**Reaching a set minimum direct gap in SrCd2As2 (P-3m1) by changing the strain along [1-100] under uniaxial stress**

Target: a minimum direct gap of 0.228 eV for SrCd2As2 (P-3m1), with a tolerance of 0.007 eV. We vary the strain along [1-100] under uniaxial stress and calculate each case with revTPSS in VASP. Before these calculations, the structures had been relaxed with PBEsol. The available runs are at 0, +1, +2 and +3 % only.

The first run, at +2 %, gives 0.277 eV. That is too high. One run does not tell us which way to go, so we try +1 % next and get 0.323 eV. From the last two runs, a straight line gives about +3.1 %. Closest available is +3 %, which gives 0.224 eV. That lands within the tolerance around the target 0.228 eV, and we stop.